Finding the biaxial strain in the (0001) plane at which AlIn4P5 (R3m) reaches a target volume per atom

Calculations with PET-OMat-S in UPET 0.3.1 are used to determine the biaxial strain in the (0001) plane at which the volume per atom of AlIn4P5 (R3m) equals 24.88 Å³, within a tolerance of 0.05 Å³. Runs are available at -3, -2, -1 and 0 % and at no other settings.

We begin at 0 % and obtain 25.24 Å³. It is known that stretching a crystal usually gives it more volume. With the present value too high, the search therefore continues with -1 %, and the result is 24.87 Å³. This result lies within the tolerance of the target, and the search ends here.